Crystals of space group P3m1 screened for a target band gap

This search covers 10 crystals of space group P3m1. The goal is a band gap of 1.32 eV, within 0.05 eV. Candidates are calculated one at a time with HSE06 in PySCF 2.15.1. Structure relaxation was done separately, with PBE.

For all candidates, the mean atomic mass is known in advance. It is listed below.

```
candidate	mean atomic mass (u)
ScAl2BN4	20.7
Si2Ge	42.9
Al2SbAs	62.7
B2PN	16.7
AlGa2Sb3	88.6
InAuTeSe	129.6
Cd3HgSeS3	89.1
SiGe7	67.1
Cd4Te2SeS	102.0
Hg2TeSe	151.9
```

Earlier results for crystals of space group P3m1 show a trend. Those with a higher mean atomic mass mostly have a smaller band gap. We use this to choose the next candidate. The first calculation is for InAuTeSe. It gives 0.00 eV. The result is below the target. The next candidate should have a lower mean atomic mass. We take Al2SbAs, whose mean atomic mass is 62.7 u. It gives 0.82 eV. Draw a straight line through the last two points. It meets the target at a mean atomic mass of about 21.9 u. We take ScAl2BN4, with 20.7 u, which gives 3.49 eV. The last two results give a linear estimate. The target should lie at a mean atomic mass of about 54.8 u. Among those left, Si2Ge is closest at 42.9 u. It yields 1.33 eV. This crystal meets the tolerance. The search ends after four runs.